Tuning the mean nearest-neighbour distance of CdHgS2 (R3m) by share of Cd replaced by Mg

Which share of Cd replaced by Mg gives CdHgS2 (R3m) a mean nearest-neighbour distance of 2.495 Å within 0.003 Å? Calculations with PET-OMAD-S in UPET answer this. Calculations are available only at 0, 33.3, 66.7 and 100 %.

Starting from 100 % gives 2.471 Å. Too low a value from the first run, made at the outermost setting, leaves one side to search. Running 66.7 % next yields 2.484 Å. The last two runs, joined by a straight line, point to about 39 %. At 33.3 %, the nearest setting available, the result is 2.497 Å. The tolerance is met, and the search concludes.